Calculations with DD-r2SCANH in VASP are used to find at which pressure the minimum direct gap of Se2C (Pa-3) equals 3.74 eV, within 0.07 eV. The crystal structures had been relaxed with r2SCAN+rVV10 before these calculations. Calculations are available only at 0, 1.5, 3 and 6 GPa.

The search begins at 0 GPa, which gives 4.26 eV. The search began at the end of the range of settings, where the result came out too high. This leaves settings on one side only. With 1.5 GPa the calculation gives 3.70 eV. The result is within the tolerance, and with that the search is complete after two runs.